### Band gap of Ba3Se2S (Immm) as a function of shear strain between [001] and [100]

The shear strain between [001] and [100] at which the band gap of Ba3Se2S (Immm) comes to 2.157 eV, within 0.005 eV, is sought. Calculations were performed with vdW-DF-C09 in SIESTA 5.4.2. The structures used here were obtained beforehand by relaxation with HSE06. No settings other than 0, +1.5, +3 and +4.5 % were considered in the calculations.

The value obtained in the first run, at 0 %, is 2.249 eV. A value that was too high was obtained in the first run, which used one of the two extreme settings. The remaining candidates all lay on one side, and +1.5 % was taken next. The result was 2.226 eV.

The direction of the last step was correct, but the step was too small. A run at +4.5 %, further in the same direction, gives 2.158 eV. The target 2.157 eV is thereby reached within the tolerance, and no further runs were made.

The runs are summarized in the following table in the order in which they were made.

\begin{tabular}{lr}
\hline
strain (\%) & band gap (eV) \\
\hline
0 & 2.249 \\
1.5 & 2.226 \\
4.5 & 2.158 \\
\hline
\end{tabular}